**Choosing the biaxial strain in the (001) plane for GaIn2As3 (I-4m2) to reach a set maximum zone-centre phonon frequency without LO shift**

For GaIn2As3 (I-4m2), the aim is a maximum zone-centre phonon frequency without LO shift of 238.16 cm⁻¹ within 0.50 cm⁻¹. The biaxial strain in the (001) plane is varied, and each setting is calculated with PBEsol in GPAW. The available settings for this search are -1.2, 0, +1.2 and +2.4 %, so the answer has to be taken from these alone.

We begin at 0 %, which yields 244.69 cm⁻¹. The value is above the target. Since one run alone does not indicate the direction, we try +1.2 %, which gives 239.56 cm⁻¹. The direction was right and the step too short. A run further on, at +2.4 %, gives 236.89 cm⁻¹. The target of 238.16 cm⁻¹ lies between the results for +1.2 % and +2.4 %. These are neighbouring settings, and neither is within the tolerance, so the search stops without a match. Of the two, +2.4 % is closer, at 236.89 cm⁻¹. Drawing a straight line between the results, the target would be reached at about +1.8 %.

For reference, every run from the preceding steps is collected here in chronological order.

| strain (%) | max. phonon at Γ, no LO shift (cm⁻¹) |
|---|---|
| 0 | 244.69 |
| 1.2 | 239.56 |
| 2.4 | 236.89 |